Which pressure gives NaScHf2O6 (Pmm2) a density of 6.60 g/cm³, within 0.01 g/cm³? Calculations with PBEsol in VASP will tell us. Our options for the calculation are 0, 1.5, 3 and 4.5 GPa. Any answer has to be one of these.

The first run, at 0 GPa, gives 6.46 g/cm³. With the value too low, and given that pressure raises the density, the next setting to try is 1.5 GPa. It gives 6.53 g/cm³. A straight line through the last two runs hits the target at about 3.0 GPa. The nearest available setting is 3 GPa, and there we get 6.60 g/cm³. Close enough to 6.60 g/cm³, and the search ends after three runs.